Which of these 11 crystals that contain tungsten has a density of states near the Fermi level of 0.34 states/eV per atom, within 0.01 states/eV per atom? We calculate the density of states near the Fermi level for one candidate at a time, using WC in GPAW. A different method, r2SCAN, was used earlier to relax the crystal structures.

Here is the mean atomic mass of each candidate, which is already known:

| candidate | mean atomic mass (u) |
|---|---|
| ZrHfW2Mo2 (Imm2) | 138 |
| WAs (I4_1md) | 129 |
| WP2 (C2/m) | 82 |
| WMoSi2C4 (P3m1) | 48 |
| TiTaWSi6 (P2) | 65 |
| V2WCN2 (Pm) | 54 |
| VWSi2C4 (P3m1) | 42 |
| TiNbW2Si4 (Pmm2) | 78 |
| NbW3Mo2 (Amm2) | 139 |
| WMoSi3Ge (Amm2) | 73 |
| W4MoN5 (P-6m2) | 90 |

Earlier results for crystals that contain tungsten show that those with a higher mean atomic mass mostly have a higher density of states near the Fermi level. We use this to guide our choice. We begin with V2WCN2, and the result is 0.30 states/eV per atom. Since the result is too low, the next candidate should have a higher mean atomic mass. We take TiTaWSi6 (65 u) and get 0.34 states/eV per atom. We have found our crystal, so the search is finished.